At which pressure does the lattice parameter c of Tl (hcp) reach 5.4438 Å, within 0.0030 Å? This is determined by calculations with r2SCAN in GPAW 26.7.0. No settings other than 0, 0.5, 1 and 2 GPa were considered in the calculations.

The value obtained in the first run, at 0 GPa, is 5.4582 Å. The next run used 1 GPa, which gave 5.4272 Å. This setting was chosen on the side indicated by physics, since pressure usually shortens the lattice parameters and the preceding value was too high. The target is estimated at about 0.46 GPa by a straight line through the two latest runs. The nearest setting that can be used is 0.5 GPa, and it gives 5.4419 Å. The deviation from the target is within the tolerance. The search was therefore closed.